The biaxial strain in the (111) plane is sought at which the band gap of SrH2 (fluorite) reaches 0.894 eV, within 0.006 eV. This is answered by calculations with PW91 in FLEUR MaX-R8.1. The crystal structures were relaxed beforehand with PBEsol. This is a different method. Only the settings -2.4, -1.2, 0, +1.2 and +2.4 % are available for runs.

A first run at 0 % gives 0.849 eV. The value is too low. Which way to go cannot be told from one run. A second run at −1.2 % gives 0.817 eV. By a linear estimate, about +1.7 % is needed. This is rounded to +1.2 %. There, 0.880 eV is obtained. The step went the right way. It fell short, so +2.4 % is taken next. It gives 0.912 eV. No setting meets the tolerance. The target of 0.894 eV lies between the results of +1.2 % and +2.4 %, which are neighbours among the available settings. Neither result is close enough. The nearest is obtained with +1.2 %, at 0.880 eV. A straight line between the two results reaches the target at about +1.7 %.